At which share of Ga replaced by Al does the lattice parameter b of Ga3Se2S (single layer) come to 19.3701 Å, within 0.0100 Å? Runs with PBE in GPAW were made to find out. The set of settings was fixed in advance at 0, 33.3, 66.7, 83.3 and 100 %, so runs could be made at these values only.

At 83.3 %, the first run gave 19.3055 Å. The result fell short of the target, but a single run gave no direction. A second run at 33.3 % gave 19.4502 Å. A linear estimate from the last two runs put the target at about 61 %. The run was made at 66.7 %, the nearest available, and gave 19.3655 Å. The result fell within the tolerance, and no further runs were needed.